For Al2AsP (R3m), we look for the strain along [0001] under uniaxial stress at which the band gap comes to 1.65 eV, within 0.01 eV. Each run is a calculation with r2SCAN+D4 in VASP 6.6.1. Calculations are available only at the following settings: -1.5, 0, +1.5 and +3 %.

The first run, at +3 %, gives 1.57 eV.

Since the first run already sat at one end of the range of settings and its value was too low, the remaining candidates all lie on one side of it. Of these, +1.5 % comes next, and it gives 1.65 eV.

That is close enough to 1.65 eV, and the search stops after two runs.